The target is a static permittivity of 6.22 ± 0.07 for NaCl (rock salt). The biaxial strain in the (001) plane is varied, and each setting is evaluated with PBE in VASP. Only the settings -2.4, -1.2, 0, +1.2 and +2.4 % can be used for the runs.

An initial calculation at −1.2 % resulted in 6.06. As the result lies below the target and the trend is not yet known, a second point was calculated at 0 %, with the result 6.23. With this result inside the tolerance, the search was concluded after two runs.